At which strain along [001] under uniaxial stress does the volume per atom of GeSe (Pnma) come to 23.803 Å³, within 0.020 Å³? This is determined by calculations with r2SCAN+rVV10 in VASP. The available settings are limited to -1.5, -0.75, 0, +0.75 and +1.5 %, and no runs are possible in between.

A first run at 0 % gives a value of 23.727 Å³.

The result so far is too low, and stretching a crystal usually gives it more volume. On that basis the search continues with +1.5 %, which returns 23.910 Å³.

The last two runs, joined by a straight line, point to roughly +0.62 %. Run at +0.75 %: 23.807 Å³.

This is within tolerance of the target, and the search ends.